# Screening films that contain niobium for a given density of states near the Fermi level

This section describes a search among 11 films that contain niobium for a density of states near the Fermi level of 0.514 states/eV per atom, within a tolerance of 0.030 states/eV per atom. Each candidate was calculated in turn with PBE as implemented in SIESTA 5.4.2.

Earlier calculations give the mean nearest-neighbour distance of every candidate. These values are collected in the table below.

```
candidate	crystal structure	film	mean nearest-neighbour distance (Å)
TiNbRu2(110)	–	9 Å, Nb at the surface	2.6200
NbC(001)	rock salt	13.4 Å	2.1865
TaNbSe8(100)	P422	6.0 Å	2.5427
NbMo2(010)	Fmmm	6.8 Å	2.7338
TiNbO4(100)	Cmmm	9.9 Å	1.9383
TiTaNbC3(010)	Imm2	6.6 Å	2.1512
NbWO4(100)	Cmmm	10.6 Å	1.9743
TaNbAsP(010)	Imm2	10.3 Å	2.5399
Ta2NbGe6(001)	C222	20.4 Å	2.6471
NbSbF(11-20)	R3m	4.6 Å	2.3754
NbWMo(010)	Fmm2	4.6 Å	2.6315
```

The choice is guided by earlier results for films that contain niobium: those with a larger mean nearest-neighbour distance mostly also have a higher density of states near the Fermi level. The first candidate is TiNbO4(100), whose density of states near the Fermi level comes out as 0.452 states/eV per atom. This is too low, so the next candidate should have a larger mean nearest-neighbour distance. We chose NbWO4(100), with a mean nearest-neighbour distance of 1.9743 Å, which gives 0.487 states/eV per atom. This crystal therefore meets the requirement, and no further candidates need to be calculated.